Which of 11 crystals of the CsCl type has a heat capacity at 300 K of 25.83 J/(K·mol of atoms), within 0.10 J/(K·mol of atoms)? To find out, we run LDA calculations in VASP, one candidate per run. Here is the volume per atom for every candidate, taken from earlier calculations:

```
candidate  volume per atom (Å³)
MgHg                       19.6
ZnCu                       11.9
MgAg                       17.0
AlRu                       12.9
MgPd                       15.0
AlCo                       11.0
AlNi                       11.4
CaTl                       26.5
SrHg                       28.8
MgTl                       22.8
AlRh                       12.9
```

So for crystals of the CsCl type, earlier results say the volume per atom and the heat capacity at 300 K mostly rise together. A larger volume per atom tends to mean a higher heat capacity at 300 K, and we pick on that basis.

First up is AlCo, at 21.81 J/(K·mol of atoms).

The result lies below the target. The next candidate therefore has a larger volume per atom, namely SrHg at 28.8 Å³, and gives 25.85 J/(K·mol of atoms).

Here we have it: this crystal is the one we wanted.